For Ga2TeS2 (I4_1md), the mean nearest-neighbour distance is to be brought to 2.3364 Å, within 0.0004 Å, by choosing the share of Ga replaced by Al. Calculations with HSE06 in VASP 6.6.1 at different settings settle the question. Here the available settings are 0, 25, 50, 75 and 100 %, and results exist for no others.

The search opens with a run at 25 %, which gives 2.3455 Å. The value is above the target, but one run alone does not show the direction, so we try 50 % next and obtain 2.3399 Å. A straight line through the last two runs reaches the target at about 66 %. The nearest available setting is 75 %, which gives 2.3374 Å. We are closer but not yet there, so the next run goes further, to 100 %, and gives 2.3352 Å. Since no further setting lies between 75 % and 100 %, and neither of their results is within the tolerance of the target, no setting satisfies the condition. The closest is 75 %, which gives 2.3374 Å. Linear interpolation between the two results suggests that 2.3364 Å would be met at about 86 %.